Here the biaxial strain in the (0001) plane is varied until the volume per atom of NbMoN2 (P-6m2) lies within 0.03 Å³ of 10.83 Å³. Every run uses PW91 and the program SIESTA 5.4.2. We are restricted to the settings -2, -1, 0, +1 and +2 %, since runs are possible at these and at no others.

The opening run is made at 0 %, and it returns 10.53 Å³.

Our value is too low at this stage. Since stretching a crystal usually gives it more volume, the next setting to try is +1 %, and it gives 10.67 Å³.

A straight line through the last two runs reaches the target at about +2.1 %. The nearest available setting is +2 %, which gives 10.82 Å³.

This is within the tolerance, so the search stops here.

Collecting the runs together in the order in which they were made gives the following table.

```
strain (%)  volume per atom (Å³)
0                          10.53
1                          10.67
2                          10.82
```